To find the strain along [001] under uniaxial stress that gives ZrSiC2 (Cm) a mean nearest-neighbour distance of 1.9895 Å (within 0.0005 Å), I ran a series of PBE calculations in VASP. Only the following settings can be run: -3, -2, -1 and 0 %.

The first run, at 0 %, gives 1.9928 Å. The value so far is too high. Since stretching a crystal usually moves its atoms apart, the next setting to try is -1 %, which gives 1.9894 Å. That counts as a match for the target, and the search is finished after two runs.